Using UPET with PET-OMat-S, we search for the share of Ni replaced by Ru giving NiSi2 (fluorite) a mean nearest-neighbour distance of 2.350 Å, within 0.005 Å. Runs can only be done at 0, 25, 50, 75 and 100 %.

A first run at 25 % returns 2.366 Å.
This lies above the target. A second run at 0 % sets the direction and gives 2.351 Å.
The target of 2.350 Å is thus met within the tolerance after two runs.